One at a time, 9 crystals that contain titanium are examined with PBE0 in the unnamed code to find a crystal whose volume per atom comes to 12.6 Å³, within 0.1 Å³. For each candidate, the mean atomic mass is available in advance, as shown here.

<table>
<tr><th>candidate</th><th>structure</th><th>mean atomic mass (u)</th></tr>
<tr><td>TiSnO4</td><td>I-4m2</td><td>38.43</td></tr>
<tr><td>Ti3SnO8</td><td>C222</td><td>32.53</td></tr>
<tr><td>TiO2</td><td>rutile</td><td>26.62</td></tr>
<tr><td>HfTiO4</td><td>I4_1md</td><td>48.39</td></tr>
<tr><td>TiSn3O8</td><td>C222</td><td>44.33</td></tr>
<tr><td>CaTiO3</td><td>R-3</td><td>27.19</td></tr>
<tr><td>TiNiGe</td><td>half-Heusler</td><td>59.73</td></tr>
<tr><td>TiO2</td><td>I4_1/amd</td><td>26.62</td></tr>
<tr><td>ZrTi3Ni4Ge4</td><td>P-43m</td><td>63.34</td></tr>
</table>

In crystals that contain titanium, as earlier calculations show, a higher mean atomic mass mostly coincides with a larger volume per atom. The search takes this tendency as its guide.

Beginning with ZrTi3Ni4Ge4, the volume per atom is found to be 15.2 Å³. The result exceeds the target, and the search turns to a lower mean atomic mass. The choice is TiSn3O8, at 44.33 u, which yields 13.0 Å³. A linear estimate from the last two results gives a mean atomic mass of about 40.87 u. TiSnO4 is nearest among those left. Its mean atomic mass is 38.43 u, and it gives 12.5 Å³. This is the crystal the search was meant to find, and it took three runs to reach it.